## Searching crystals that contain yttrium for a given elastic constant C13

Among 12 crystals that contain yttrium, we seek an elastic constant C13 of 106 GPa, allowing a deviation of 3 GPa. Calculations with HSE06 in the unnamed plane-wave code proceed one candidate at a time. The following table gives, for every candidate, the formation energy known from earlier calculations.

```
candidate,formation energy (eV/atom)
SrYFe2O5 (P4/mmm),-2.46
YInCO (P6_3mc),-1.22
Y3Mg2Al (P-3m1),-0.28
YScCO (P6_3mc),-1.96
Y3Zn2Ag (P4/mmm),-0.38
Y3Zn2Pd (P4/mmm),-0.62
YGaCO (P6_3mc),-1.45
Y2O3 (P-3m1),-3.67
YAlCO (P6_3mc),-1.78
Y3Mg2Zn (P-3m1),-0.21
Y3Zn2Cu (P4/mmm),-0.34
CaYFe2O5 (P4/mmm),-2.40
```

The choice of the next candidate follows a trend seen in earlier results for crystals that contain yttrium: a higher formation energy mostly comes with a lower elastic constant C13. We take YGaCO first and obtain an elastic constant C13 of 98 GPa. Since the result falls short of the target, the next candidate has a lower formation energy. We take YAlCO (-1.78 eV/atom) and find 104 GPa. This is the crystal the search looks for, and the search ends after two runs.